## Finding the biaxial strain in the (11-20) plane that gives Nb5VN6 (P-6m2) its wanted strain normal to the plane

This search asks at which biaxial strain in the (11-20) plane Nb5VN6 (P-6m2) reaches a strain normal to the plane of 0.62 %, within 0.10 %. VASP 6.6.1 with PBE supplies the values. Only the settings -2, -1, +1 and +2 % are available for a run, and the search stays within them.

At +2 %, the first calculation yields -1.22 %. The current result is too low. Since a crystal that is stretched in a plane usually gets thinner across it, the next run moves to +1 %, which gives -0.64 %. A linear estimate from the last two runs puts the target near -1.2 %. We run the nearest available setting, -1 %, and obtain 0.65 %. With 0.65 % at -1 %, the result lies close enough to 0.62 %, and the search ends after three runs.

The table below lists every run described above, in the order in which we make them.

| strain (%) | normal strain (%) |
|---|---|
| 2 | -1.22 |
| 1 | -0.64 |
| -1 | 0.65 |